Crystals of four elements screened by density

Which of 10 crystals of four elements has a density of 7.2 g/cm³, within 0.2 g/cm³? We calculate the density with rev-vdW-DF2 in Quantum ESPRESSO 7.5, one candidate at a time. Each candidate comes with a known mean atomic mass, listed here:

```
candidate,structure,mean atomic mass (u)
HgPI2N,Amm2,99.87
MgGe2SnO5,P3m1,40.92
TiWTe2Se2,P-6m2,107.47
ZrTi2Se3S3,P3m1,57.78
HfWSeS3,P3m1,89.58
NbCrAs2Cl2,P-6m2,60.94
Ge2BiSbTe5,R3m,123.78
TaPtTe2Se2,P3m1,131.53
GaSbTe2Se,R3m,105.13
PtWTe2S2,P3m1,116.37
```

To choose, we use what earlier results show for crystals of four elements. Those with a higher mean atomic mass mostly have a higher density as well.

1. The first candidate is MgGe2SnO5. Its density comes out as 4.5 g/cm³.
2. Too low. The next candidate should have a higher mean atomic mass. We choose HfWSeS3, whose mean atomic mass is 89.58 u, and get 7.3 g/cm³.

This is the crystal we were looking for.